### A search among crystals of space group R3m for a chosen effective hole mass

Which of 11 crystals of space group R3m has an effective hole mass of 0.17 mₑ, within 0.03 mₑ? To find out, I calculated the effective hole mass of the candidates one at a time with AM05 in SIESTA. All structures had first been relaxed with PBEsol, and the calculations were made on those. As a starting point, here are the minimum direct gaps of the candidates from earlier calculations.

```
candidate   minimum direct gap (eV)
Si9Ge5                          1.0
SiSn                            0.4
Zn5Te2Se2S                      0.6
VInC2                           1.2
VAlC2                           1.5
SiC                             3.0
VGaC2                           1.4
SiGe                            0.7
ZrTiPb2O6                       2.7
YSc3InN5                        1.2
YSc4In2N7                       1.3
```

The search was guided by a trend seen in earlier results for crystals of space group R3m, namely that a larger minimum direct gap mostly comes with a larger effective hole mass.

For YSc4In2N7, the first candidate, the result was 0.40 mₑ. Since this exceeds the target, I turned to a crystal with a smaller minimum direct gap, namely SiGe (0.7 eV), and obtained 0.18 mₑ. This is the crystal I was looking for, so the search ends here.